A search among crystals that contain sulfur for a prescribed effective hole mass

Which of 12 crystals that contain sulfur has an effective hole mass of 0.394 mₑ, within 0.020 mₑ? The candidates are calculated one by one with r2SCAN in the unnamed code. For each candidate, the band gap has been obtained in earlier calculations. These values are as follows.

```
candidate      structure  band gap (eV)
Ag3Te2C3SN3           Cm            2.3
Mg2Zn3SeS4         I-4m2            3.0
Sr2Au2SeSF2         P4mm            0.7
Cd3Hg2SeS4         I-4m2            0.5
Sc2HgS4            P-42m            1.8
Ga2Cu2SeS3            C2            1.1
Zn3Ga3Sb2AsS3         Cm            0.6
LiAlS2             I-42d            4.0
SrSnS3            P6_3mc            0.5
LiSbS2            P2_1/m            0.5
MgCu2SiSe3S           Cm            1.5
Cd5Se4S              R3m            1.1
```

Within crystals that contain sulfur, earlier results show a larger effective hole mass mostly accompanying a larger band gap, which guides the selection.

The first candidate is Zn3Ga3Sb2AsS3, whose effective hole mass comes out as 0.169 mₑ. This is too low, so a crystal with a larger band gap is taken next: Ga2Cu2SeS3, whose band gap is 1.1 eV. It gives 0.394 mₑ. This candidate meets the target of 0.394 mₑ: Ga2Cu2SeS3 gives 0.394 mₑ. The search required two runs.